Which of 14 films with (110) faces has an electron affinity of 2.667 eV, within 0.200 eV? The electron affinity is calculated for one candidate at a time, with HSE06@PBE in GPAW 26.7.0. The structures used here come from an earlier relaxation with LDA.

The table lists the band gap of each candidate, taken from earlier calculations.

```
candidate     crystal structure                     film  band gap (eV)
CaF2(110)              fluorite                    9.4 Å           7.63
SrO(110)              rock salt                    5.4 Å           2.47
GaSb(110)                     –   9 Å, Sb at the surface           1.04
SrF2(110)              fluorite                    8.0 Å           7.56
MgZnO2(110)              P4/mmm                   10.5 Å           3.19
LiSi2N3(110)             Cmc2_1                    4.6 Å           4.58
Mg3ZnS4(110)             P4/mmm                   12.7 Å           2.36
MgCd3O4(110)                  –  14 Å, Mg at the surface           1.48
NbBO4(110)             I4_1/amd                    8.7 Å           4.86
AgGaS2(110)               I-42d                    5.9 Å           2.69
AgInTe2(110)              I-42d                    4.5 Å           2.29
BP(110)                       –    8 Å, P at the surface           1.29
B5As2P3(110)                  –   8 Å, As at the surface           1.20
ZrSiO4(110)            I4_1/amd                    7.0 Å           6.30
```

Earlier results indicate that, for films with (110) faces, the electron affinity is mostly smaller where the band gap is larger. The choice of candidates follows this pattern.

1. Calculating BP(110) first gives an electron affinity of 4.793 eV.
2. Since the value is too high, we turn to NbBO4(110), with a larger band gap of 4.86 eV. The result is 4.221 eV.
3. Too high. A larger band gap should help, so SrF2(110) (7.56 eV) comes next and yields 0.782 eV.
4. Next comes ZrSiO4(110), whose band gap of 6.30 eV is closest to the linear estimate of 6.08 eV. Its result is 2.738 eV.

With this result, the search has found its crystal after four runs.